At which biaxial strain in the (0001) plane does the maximum zone-centre phonon frequency without LO shift of AlGa4InP6 (R3) come to 413.66 cm⁻¹, give or take 2.00 cm⁻¹? We answer this with PBEsol runs in the unnamed code. The available settings are limited to -2, -1, 0, +1 and +2 %, and the answer must be sought among these.

Run 1 at -1 % gives 446.79 cm⁻¹. Above target. A second run at -2 % should show the direction. It gives 456.76 cm⁻¹. The linear estimate says about +2.3 %. We ran the nearest available setting, +2 %, and got 414.20 cm⁻¹. This falls within the tolerance of the target, and the search ends after three runs.